To find the share of Mg replaced by Zn at which Mg3CoF8 (C2/m) has a lattice parameter b of 6.25 Å (within 0.01 Å), I ran a series of PBEsol calculations with Quantum ESPRESSO 7.5. The choice is restricted to 0, 33.3, 66.7 and 100 %, since those are the only settings at which runs can be made.

The search begins at 100 %, which gives 6.29 Å. The first run used the setting at the very end of the range, and its result was too high, so the search continued with the settings on the only side left, beginning with 33.3 %. It gave 6.20 Å. Following a linear estimate based on the last two runs, the target lies near 70 %. The nearest available choice, 66.7 %, gives 6.25 Å. This is close enough to the target of 6.25 Å, and the search ends after three runs.